The aim is to find the biaxial strain in the (001) plane that gives LaTaO4 (Cmc2_1) a minimum direct gap of 3.638 eV, within 0.010 eV. This is worked out with a series of calculations using PBE in SIESTA. Only -1.5, 0, +1.5 and +3 % are available as settings for the runs.

A first calculation at 0 % yields 3.540 eV. The value is below the target, and it is not yet clear which way the setting should change. At +3 % the result is 3.352 eV.

A straight line through the last two runs reaches the target at about -1.6 %. The nearest available setting is -1.5 %, which gives 3.639 eV. This meets the target of 3.638 eV within the tolerance, so no further runs are needed. In all, the search took three runs.